Screening crystals of space group I4/mmm for effective electron mass

Which of 10 crystals of space group I4/mmm has an effective electron mass of 0.20 mₑ, to within 0.01 mₑ? The effective electron mass is obtained candidate by candidate from PBEsol calculations in Quantum ESPRESSO 7.5. Earlier calculations give the band gap of each candidate, as listed in the following table.

\begin{tabular}{lr}
\hline
candidate & band gap (eV) \\
\hline
SrO2 & 2.8 \\
Sr4Ti3O10 & 1.9 \\
Sr4Sb2O & 0.9 \\
K2Na2I2O & 1.4 \\
K2MgH4 & 3.4 \\
Ba4ZrTiSn2O12 & 2.2 \\
Ca2PbO4 & 1.5 \\
Zn3Br4F2 & 1.7 \\
Ba3Zr2O7 & 3.1 \\
K2Na2Cl2O & 1.2 \\
\hline
\end{tabular}

For crystals of space group I4/mmm, previous results show a larger effective electron mass in most cases where the band gap is larger. This relation directs the search. For the first candidate, SrO2, the calculation gives 0.59 mₑ. This is too high, so a crystal with a smaller band gap is taken next: Sr4Sb2O, whose band gap is 0.9 eV. It gives 0.20 mₑ. The result matches the target of 0.20 mₑ within the tolerance, so this is the crystal that was looked for.